# Search over share of As replaced by P for a wanted lattice parameter a in TaVSi2As2 (P4mm)

Search over share of As replaced by P for TaVSi2As2 (P4mm), target lattice parameter a 3.438 Å within 0.003 Å, using SevenNet-0 in SevenNet 0.13.0. Only 0, 25, 50, 75 and 100 % are available as settings.

Start at 75 %, giving 3.396 Å. The value is below target. One run does not show which way to go, so 25 % is tried next, giving 3.436 Å. This lies within tolerance. No further runs are needed.